The effective electron mass of crystals with the antifluorite structure and the search for a prescribed value

The following question is considered: which of 9 crystals with the antifluorite structure has an effective electron mass of 0.248 mₑ, within 0.005 mₑ? The effective electron mass is obtained with r2SCAN in VASP 6.6.1, one candidate after another.

The band gap of each candidate is known from earlier calculations and is listed in the table below.

```
candidate,band gap (eV)
Rb2Te,2.3
Na2S,3.1
Rb2S,2.4
Na2Se,2.7
Rb2Se,2.2
Na2O,2.7
Be2C,1.5
Li2O,5.7
Mg2Ge,0.4
```

The choice is guided by a trend seen in earlier results for crystals with the antifluorite structure: among them, a larger band gap mostly goes with a larger effective electron mass.

The calculation is first performed for Rb2Se, yielding an effective electron mass of 0.332 mₑ. Since the value exceeds the target, a candidate with a smaller band gap is chosen, namely Mg2Ge (0.4 eV). The calculation yields 0.242 mₑ. Since the value falls short of the target, a candidate with a larger band gap is chosen, namely Be2C (1.5 eV). The calculation yields 0.293 mₑ. It is expected, on the evidence of the completed runs and of the search rule, that the wanted crystal has a band gap between 0.4 eV and 1.5 eV. No untried candidate is found in this interval, so the search ends here. Of the crystals computed, Mg2Ge came closest, with 0.242 mₑ.